**Pressure required for a given lattice parameter a of RuAs2 (Pnnm)**

This entry determines the pressure at which the lattice parameter a of RuAs2 (Pnnm) reaches 5.47 Å, within 0.01 Å, using PBE calculations in CP2K. Of all possible settings, only 0, 4, 8 and 16 GPa are covered by calculations.

At 0 GPa, the starting point, the result is 5.51 Å. At this point the value is too high. From physics, pressure usually shortens the lattice parameters, so 4 GPa comes next, with a result of 5.47 Å. With that, the result lies within the tolerance, and the search stops after two runs.